Target: a volume per atom of 20.32 Å³, within 0.50 Å³, among 15 crystals of space group P6_3/mmc. Each candidate is calculated in turn with PBE in VASP.

For all candidates, the mean atomic mass is known beforehand:

| candidate | mean atomic mass (u) |
|---|---|
| Pr9V4B | 105.9 |
| NaCuAs | 53.8 |
| Co6Ge4B | 59.5 |
| MgAgN | 48.7 |
| LiBC | 9.9 |
| ZrCrTl | 115.9 |
| Na2NiSn3 | 76.8 |
| LuNiP | 88.2 |
| Ti2Mo2SiC3 | 44.0 |
| V2Co3Rh | 63.6 |
| Zr9FeMo4 | 90.0 |
| NbFe2 | 68.2 |
| ScN | 29.5 |
| Y2FeSi3 | 53.0 |
| BaLiPdH3 | 42.3 |

Earlier results for crystals of space group P6_3/mmc show that those with a higher mean atomic mass mostly have a larger volume per atom, which guides the choice.

1. The search begins with ScN, at 13.58 Å³.
2. The result is too low. Next is NbFe2, whose mean atomic mass is higher (68.2 u), giving 12.99 Å³.
3. Against the rule of thumb, NbFe2 moved the result away from the target. The mean atomic mass is not all that counts, and the search goes on. To raise the result, Pr9V4B is chosen for its higher mean atomic mass of 105.9 u. It gives 27.01 Å³.
4. The last two results, joined by a straight line, point to a mean atomic mass of about 87.9 u. The nearest candidate left is LuNiP (88.2 u), which gives 16.03 Å³.
5. A straight line through the last two points meets the target at a mean atomic mass of about 95.1 u, so Zr9FeMo4 (90.0 u) is next. It gives 20.14 Å³.

This is within tolerance of the target, 20.32 Å³, so this crystal is the one sought. The search took five runs.